This part of the report searches for the biaxial strain in the (001) plane that gives AlGaInP3 (Imm2) a band gap of 1.09 eV, within 0.01 eV, based on calculations with LDA in ABINIT 10.8.3. The geometries were not relaxed as part of these calculations, but had been relaxed beforehand with PBE. Only the settings -2, -1, 0, +1 and +2 % were available for the runs.

At 0 %, the first calculation gives 1.17 eV. As the value so far is too high and one run gives no direction, a second calculation at +1 % was carried out, with the result 1.12 eV. From a linear estimate based on the last two runs, the target should be reached at about +1.6 %. Running at the nearest available setting, +2 %, gives 1.07 eV. Neither +1 % nor +2 % meets the tolerance, although the target of 1.09 eV lies between their results and the two settings are neighbours. The closest result is 1.07 eV, from +2 %. Drawing a straight line between both results gives about +1.6 % for the target.